Finding a set surface energy among films with (10-10) faces

Search over 11 films with (10-10) faces for a surface energy of 2.81 J/m², within 0.07 J/m². Method: EAM. Program: LAMMPS. One candidate per run. Known mean nearest-neighbour distance, taken from earlier calculations, per candidate:

\begin{tabular}{lrrr}
\hline
candidate & crystal structure & film & mean nearest-neighbour distance (Å) \\
\hline
TaW2(10-10) & CdI2 type & 15.8 Å & 2.733 \\
AlCu(10-10) & R-3m & 6.3 Å & 2.517 \\
Fe3Co3NiPd2(10-10) & P31m & 15.4 Å & 2.499 \\
CoPt(10-10) & R-3m & 3.8 Å & 2.529 \\
Ag2Au7(10-10) & P-31m & 8.6 Å & 2.748 \\
ZrTi2(10-10) & P6/mmm & 12.1 Å & 2.818 \\
Ni2Pd(10-10) & CdI2 type & 4.6 Å & 2.462 \\
Al3Cu(10-10) & P-3m1 & 9.7 Å & 2.563 \\
Mg5Au(10-10) & R32 & 4.6 Å & 2.962 \\
Ti(10-10) & hcp & 7.6 Å & 2.882 \\
Al3CoNi2(10-10) & P-3m1 & 3.5 Å & 2.442 \\
\hline
\end{tabular}

For films with (10-10) faces, earlier results indicate that the surface energy is mostly lower where the mean nearest-neighbour distance is larger. The search uses this to decide which candidate to try.

The search starts with ZrTi2(10-10). The result is 1.42 J/m².

This is too low. The next candidate is AlCu(10-10), whose mean nearest-neighbour distance is smaller, at 2.517 Å. It gives 1.39 J/m².

AlCu(10-10) goes against the rule of thumb. Its result is further from the target. The mean nearest-neighbour distance alone does not decide. The search continues. A result that is too low calls for a smaller mean nearest-neighbour distance. The candidate Ni2Pd(10-10) has 2.462 Å. It yields 1.75 J/m².

Too low. Next is a crystal with a smaller mean nearest-neighbour distance, Al3CoNi2(10-10) at 2.442 Å. Result: 2.79 J/m².

This is the crystal searched for. The search ends.